The question is which of 15 crystals of space group Cm that contain phosphorus has a minimum direct gap of 1.9 eV, within 0.1 eV. It is answered by calculating the minimum direct gap of the candidates one by one, with HSE06@PBE in GPAW. The structures were not relaxed in these calculations. They had already been relaxed with PBEsol. Before the search is started, the mean atomic mass is known for every candidate, as shown below.

| candidate | mean atomic mass (u) |
|---|---|
| Ga5As3P2 | 63.5 |
| Ga5BP6 | 45.4 |
| Ga3InAs2P2 | 67.0 |
| In5BP6 | 64.2 |
| Al5BP6 | 27.6 |
| Al2InAs2P | 58.3 |
| Al2GaAsP2 | 43.4 |
| Ga4SbAs2P3 | 64.3 |
| Ga5InAs3P3 | 65.1 |
| Al2InP3 | 43.6 |
| HfGeSn2P4 | 76.6 |
| Al3Ga2InP6 | 43.4 |
| Al2Ga4SbP5 | 50.8 |
| Ga5AsP4 | 54.7 |
| Al2In3SbP4 | 64.4 |

From earlier results it is known that, for crystals of space group Cm that contain phosphorus, the minimum direct gap is mostly smaller when the mean atomic mass is higher. This rule, which is limited to crystals of space group Cm that contain phosphorus, is followed here.

First, Al2InP3 is calculated, and a value of 2.6 eV is found. A higher mean atomic mass should bring the value down, so Ga5As3P2 is chosen, with 63.5 u. Its result is 1.8 eV. The crystal that was sought has thus been found.